The aim is to find the biaxial strain in the plane normal to [111] that brings the pressure of NaCl (rock salt) to 0.16 GPa, to within 0.05 GPa. Each run is a calculation with PBE in the unnamed plane-wave code. Calculations are available only at -2.5, -2.08, -1.67, -1.25, -0.83, -0.42, +0.42, +1.25, +1.67 and +2.08 %.

A first run at -0.83 % yields 0.25 GPa. So far the value is too high. It is known that stretching a crystal lowers the pressure in it, and this points to +2.08 % as the next setting. The calculation there gives -0.56 GPa. On a straight line through the last two runs, the target falls at roughly -0.51 %. The next run is therefore at -0.42 %, which gives 0.13 GPa. That is close enough to the target of 0.16 GPa, and the search stops here.